The goal is to find, among 11 crystals that contain lithium, a crystal whose band gap is 1.42 eV to within 0.07 eV. The band gap was computed with WC in GPAW 26.7.0, candidate by candidate. For the geometries, I used structures that had already been relaxed with PBEsol, a different method.

The mean atomic mass is already known for every candidate:

```
candidate,structure,mean atomic mass (u)
LiGaGe,P6_3mc,49.8
LiInPb2O6,Pmm2,63.2
LiNiO2,R-3m,24.4
Li3BiO4,I-42m,36.7
Li9Bi2Sb,Immm,50.2
Na3LiV4O12,C2,23.6
Li3AgH8N4,I-4,12.0
Li3TlH8N4,I-4,18.1
Li2Sb2Se3S,P1,65.8
LiSbSe2,I4_1/amd,71.7
Li2WPbO6,P4/m,50.1
```

Among crystals that contain lithium, the earlier data show mean atomic mass and band gap mostly moving in opposite directions: a higher mean atomic mass usually means a smaller band gap. The choice of candidates follows that. I started with Li3AgH8N4, which gives 1.76 eV. Since the result is above the target, I picked a crystal with a higher mean atomic mass, Li3TlH8N4 with 18.1 u, and got 1.70 eV. Going by a straight line through the last two results, the target sits at roughly 46.6 u in mean atomic mass. Next is LiGaGe (49.8 u), the closest match left, at 0.00 eV. Drawing a straight line through the previous two points, the target should be near a mean atomic mass of 23.3 u. The nearest remaining candidate is Na3LiV4O12, at 23.6 u, which gives 3.07 eV. The linear estimate from the last two results is a mean atomic mass of about 37.7 u. Li3BiO4 comes closest among those left, with 36.7 u, and gives 1.43 eV. It's within the tolerance, so this is the one. Total: five runs.